## Target minimum direct gap of SiO2 (rutile): determination of the strain along [100] under uniaxial stress

The strain along [100] under uniaxial stress is sought at which SiO2 (rutile) has a minimum direct gap of 7.58 eV within 0.01 eV. Each run is a G0W0@PBE calculation in ABINIT 10.8.3. All calculations use structures relaxed earlier with PBE. Calculations are available only at -1, -0.5, 0, +0.5 and +1 %.

A first run at 0 % yields 7.51 eV. The value is too low. With only one run, the direction is unknown, so +1 % is tried next and gives 7.46 eV. A straight line through the last two runs reaches the target at about -1.40 %. The nearest available setting, -1 %, gives 7.58 eV. The target 7.58 eV is met within the tolerance, which ends the search after three runs.